**Screening crystals that contain oxygen by degree of spin polarisation near the Fermi level**

Using r2SCAN in the unnamed plane-wave code, we calculate the degree of spin polarisation near the Fermi level of candidates from a set of 10 crystals that contain oxygen, one at a time, until one lies within 3.0 % of 67.3 %. We did not relax the structures with the same method. They had already been relaxed with PBEsol.

For every candidate, the mean atomic mass is known beforehand and listed here.

\begin{tabular}{lr}
\hline
candidate & mean atomic mass (u) \\
\hline
ScTiO3 (R-3c) & 28.16 \\
TaVO4 (Cmmm) & 49.31 \\
MgCoPt2O4 (P2/m) & 67.17 \\
ZnCoPb2O4 (P4/mmm) & 75.34 \\
SrCaRu2O6 (P4/mmm) & 42.58 \\
VMnO4 (Cmmm) & 28.31 \\
Ba2Mn3As2O2 (I4/mmm) & 69.04 \\
VWO4 (Cmmm) & 49.80 \\
Ba2VCrO6 (P4/mmm) & 47.36 \\
Sr3Fe2O5 (Immm) & 45.45 \\
\hline
\end{tabular}

Earlier results for crystals that contain oxygen show that those with a higher mean atomic mass mostly have a lower degree of spin polarisation near the Fermi level. We use this to guide the choice.

The search begins with ScTiO3. Its degree of spin polarisation near the Fermi level is 97.7 %. That is too high, so we move to a crystal with a higher mean atomic mass: Ba2VCrO6, at 47.36 u. It gives 87.5 %. To bring the result down, we choose MgCoPt2O4, whose mean atomic mass of 67.17 u is higher. Its result is 34.6 %. A straight line through the last two results puts the target at a mean atomic mass of about 54.92 u. Among the remaining candidates, VWO4 comes nearest (49.80 u), and it gives 68.5 %. This is the one we were looking for, found after four runs.